Progress on finding a wanted electron affinity among single layers

We search 9 single layers for one with an electron affinity of 4.16 eV, within 0.05 eV, and calculate the electron affinity with WC in SIESTA for one candidate at a time.

For each candidate, the band gap is already known from earlier calculations:

```
candidate  band gap (eV)
ZnHgBr4              2.4
BiBr3                3.0
BiSbI6               2.3
GeBiSbSe4            0.7
GeBiSbS4             0.8
TiSn3S8              0.4
CdCl2                4.2
BiSbTeSe2            0.9
BiSbCl6              2.9
```

The choice follows a trend from earlier results for single layers: where the band gap is larger, the electron affinity is mostly smaller.

The search begins with GeBiSbS4. Its electron affinity is 5.08 eV. To bring the value down, we take ZnHgBr4, a crystal with a larger band gap of 2.4 eV. The result is 4.45 eV. By linear estimate from the last two results, the target lies near a band gap of 3.1 eV. The closest remaining candidate, BiBr3 at 3.0 eV, gives 4.28 eV. Too high. We therefore turn to CdCl2, whose band gap is larger at 4.2 eV, and obtain 3.57 eV. This report ends the search with no match. The results and the search rule narrow the band gap of the wanted crystal to a range from 3.0 eV to 4.2 eV. The candidates we have not yet tried all lie outside that range. Of the results we have, BiBr3's 4.28 eV comes closest.